**Finding the biaxial strain in the (111) plane at which MgO (rock salt) reaches a chosen minimum direct gap**

Calculations with G0W0@PBE in VASP 6.6.1 are used to find out which biaxial strain in the (111) plane brings the minimum direct gap of MgO (rock salt) to 6.0 eV, to within 0.1 eV. For the relaxation of the crystal structures, PBEsol was used, a different method from the one behind these values. Only a fixed set of settings is available for the runs, namely 0, +1.5, +3 and +4.5 %.

The value at +1.5 %, the first setting tried, is 6.8 eV.

Because the result is too high and the direction is not yet known, a second run is made at +3 %. This gives 6.4 eV.

Following a straight line through the last two points, the target should be reached at about +4.5 %. At +4.5 %, the closest setting available, the result is 6.0 eV.

This is within the tolerance of the target, so the search ends here.